**Looking through crystals that contain tin for the right bulk modulus**

The question was which of these 11 crystals that contain tin reaches a bulk modulus of 79.12 GPa, give or take 3.00 GPa. I worked through them one by one with PET-MAD-S 1.6 in UPET.

I already had the mean nearest-neighbour distance of every candidate from previous calculations, listed below.

```
candidate,structure,mean nearest-neighbour distance (Å)
PtSn2,fluorite,2.8055
Cu2Ag3AuSn2,Pm,2.7770
SnPb2TeSe2,I4/mmm,3.0805
Cu4AuSn,F-43m,2.6089
InAg9SnBi,P3m1,2.9615
Hf2GeSnC2,P3m1,2.2192
SnPbTeS,C2/m,3.0125
Cs2SnBr3Cl3,R-3m,2.7934
NaSn3,Cu3Au type,3.3286
ZnSnN2,R3m,2.0387
Ge3SnPb4,R3m,2.7477
```

The choice was guided by earlier results on crystals that contain tin: those with a larger mean nearest-neighbour distance mostly have a lower bulk modulus.

The first crystal I calculated was Cu2Ag3AuSn2, which gave 92.27 GPa. That was too high. I tried InAg9SnBi next, with a mean nearest-neighbour distance of 2.9615 Å, which is larger, and found 71.48 GPa. Joining the last two results with a straight line, I expected the target at a mean nearest-neighbour distance of roughly 2.8937 Å. So I took PtSn2 (2.8055 Å) and got 77.78 GPa. So this one fits, and I did not need to look further.